**The density across crystals of two elements and the crystal closest to a target**

Out of 9 crystals of two elements, we want the one with a density of 11.7 g/cm³, within 0.4 g/cm³. Candidates are calculated in turn with PBEsol, using GPAW. Here is the mean atomic mass of every candidate, which we know beforehand.

| candidate | structure | mean atomic mass (u) |
|---|---|---|
| VMn | CsCl type | 52.9 |
| Li2Pd | P6/mmm | 40.1 |
| SrCa | Pmmn | 63.8 |
| Ge3C | R3m | 57.5 |
| WMo7 | P2/m | 106.9 |
| AuW | CsCl type | 190.4 |
| AgRh | P3m1 | 105.4 |
| TiMo | Cmmm | 71.9 |
| Ta2N | R-3m | 125.3 |

In earlier results for crystals of two elements, the density was mostly higher where the mean atomic mass was higher. This tells us which candidate to try next.

The first candidate is Li2Pd, and its density comes out as 4.9 g/cm³. The result falls short, so we pick AgRh, whose mean atomic mass is higher at 105.4 u. We get 11.6 g/cm³. So this crystal is the one we were looking for.